Here I looked for the biaxial strain in the (0001) plane that gives InAlN2 (P3m1) a Young's modulus of 200.05 GPa, allowing a deviation of 0.40 GPa. All runs used PBEsol in Quantum ESPRESSO 7.5. One thing to be aware of is that the setting cannot be varied freely. Runs are possible at -1.6, -0.8, 0, +0.8 and +1.6 % and at no other values.

The first run, at 0 %, gives 196.59 GPa. That is too low, and one run alone does not tell which way to go, so the second run is at +1.6 %. It gives 191.69 GPa. From the last two runs, a linear estimate gives about -1.13 %. Taking the nearest available setting, -0.8 %, the result is 198.49 GPa. If the value changed linearly, the target would be reached near -1.35 %. So the next run is at -1.6 %, the nearest setting available, giving 200.05 GPa. That is within the tolerance, so the search stops here.